# The formation energy across crystals that contain chromium and the search for a target value

The task is to find, among 12 crystals that contain chromium, a crystal whose formation energy is -0.32 eV/atom, within 0.08 eV/atom. Each candidate is calculated in turn with PBEsol as implemented in VASP 6.6.1.

The mean atomic mass of each candidate is already known and is listed below.

```
candidate,structure,mean atomic mass (u)
Cr2In,I4/mmm,72.9
CrW2MoC4,Cm,70.5
Cr4InAuS8,F-43m,55.4
Cr2WB3,Amm2,53.4
Cr2WN3,P-6m2,55.0
CrFeSb2,P-3m1,87.8
TaV2CrC4,C2/m,47.9
MgCr2NiO8,C2/m,26.2
Cs3Ti2CrF12,Amm2,43.0
Cr4GaInC2,P-6m2,52.1
CrFe,P4/nmm,53.9
Ta2CrC3,C2/m,75.0
```

Earlier results for crystals that contain chromium show a tendency for the formation energy to be higher when the mean atomic mass is higher. This is used to guide the selection.

1. The first candidate is CrFeSb2, with a formation energy of 0.05 eV/atom.
2. The value exceeds the target, so we turn to a lower mean atomic mass and calculate Ta2CrC3 (75.0 u), which yields -0.38 eV/atom.

This value agrees with the target of -0.32 eV/atom within the tolerance, so this crystal is the one looked for.